The aim of this search is to find which of 9 crystals of four elements has a formation energy of -0.516 eV/atom, within 0.080 eV/atom. The formation energy is calculated with MACE-MPA-0 in MACE for one candidate at a time.

The mean nearest-neighbour distance of each candidate, known from earlier calculations, is listed in the table below.

```
candidate            mean nearest-neighbour distance (Å)
EuAgPdAs2 (P4/nmm)                                 2.717
LaGa3B4O12 (R32)                                   1.521
Ga2Cu2TeS3 (C2)                                    2.359
Fe5CoNiPt (P4/mmm)                                 2.534
TiVSn2S8 (C2/m)                                    2.444
Sr3Ti2RuO9 (P4/mmm)                                2.130
GaInAu2O4 (C2/m)                                   2.075
ScBiSeO2 (I4mm)                                    2.383
Ba2NbPbO6 (Amm2)                                   2.161
```

Earlier results suggest a useful rule for crystals of four elements: where the mean nearest-neighbour distance is larger, the formation energy is mostly higher as well. The search followed this rule in choosing candidates.

For Fe5CoNiPt, the first candidate, the formation energy is -0.027 eV/atom. With the result too high, Ga2Cu2TeS3 is chosen next for its smaller mean nearest-neighbour distance of 2.359 Å. It gives -0.471 eV/atom. This crystal therefore meets the target of -0.516 eV/atom, and no further candidates need to be examined.